Using UPET 0.3.1 at the PET-OMAD-S level, we search for the share of Te replaced by Se at which Mg3ZnTe4 (Cmmm) attains a density of 4.91 g/cm³, to within 0.03 g/cm³. The search is restricted to the discrete settings 0, 12.5, 50, 75 and 100 %.

The search begins at 0 %, where the value is 5.38 g/cm³. With the extreme setting yielding an excessive value in the first run, the remaining candidates all lie on a single side. The subsequent calculation at 50 % returns 5.07 g/cm³. A linear estimate from the two latest runs gives approximately 76 %. Running at the nearest available setting, 75 %, yields 4.91 g/cm³. As this matches 4.91 g/cm³ within the tolerance, the procedure is complete after three runs.